### Finding the biaxial strain in the (100) plane that gives Mg3Al2N4 (C2/c) a set mean nearest-neighbour distance

We look for the biaxial strain in the (100) plane that brings the mean nearest-neighbour distance of Mg3Al2N4 (C2/c) to 2.022 Å, to within 0.002 Å, with PBE calculations run in VASP 6.6.1. You can run the calculation at 0, +1, +2 and +3 %, but at no other setting.

Starting point: 0 %, giving 1.985 Å. The current result is too low. Because stretching a crystal usually moves its atoms apart, the step goes to +2 %. It gives 2.009 Å. A straight line through the last two runs reaches the target near +3.1 %. The nearest available setting is +3 %, which gives 2.021 Å. That meets the target 2.022 Å within the tolerance. Search complete after three runs.